Which of 15 crystals of space group R3m has a longitudinal speed of sound of 4.914 km/s, within 0.200 km/s? The longitudinal speed of sound is calculated with PBEsol in VASP, one candidate at a time. Values of the mean nearest-neighbour distance are available for all candidates from earlier calculations. They are set out in the following table.

```
candidate   mean nearest-neighbour distance (Å)
MgZn3Se2S2                                2.376
Si3GeSn2N8                                1.921
Li3NbTeS3                                 2.378
SrSbH                                     2.139
GaTlAsP                                   2.439
Al2AsP                                    2.393
Y2ScAlN4                                  2.268
VAlC2                                     1.890
ScCdSbS                                   2.574
Al4AsP3                                   2.378
InBPN                                     1.810
ZrNbC                                     2.204
Be3CdSe3S                                 2.237
ScAl2InN4                                 2.134
MgCdS2                                    2.465
```

For crystals of space group R3m, a lower longitudinal speed of sound has mostly been found together with a larger mean nearest-neighbour distance in earlier results, and candidates are chosen on this basis. The search is begun with Si3GeSn2N8, for which 8.568 km/s is obtained. Since the result is too high, a larger mean nearest-neighbour distance is required. The candidate MgZn3Se2S2 (2.376 Å) gives 4.852 km/s. The crystal looked for is thus identified, its result matching the target of 4.914 km/s.